We have been determining, by calculation with mBJ in VASP, which pressure gives MoN2 (P6_3/mmc) a band gap of 1.231 eV to within 0.005 eV. Structural relaxation had already been carried out with r2SCAN before these values were calculated. The set of settings we were able to run comprises 0, 5, 10, 15 and 20 GPa and nothing else.

Our starting point was 10 GPa, where the calculation gave 1.302 eV. The result lay too high. To learn which way to move, we ran a second calculation at 0 GPa, giving 1.230 eV. This lies within the tolerance, so the search ended here after two runs.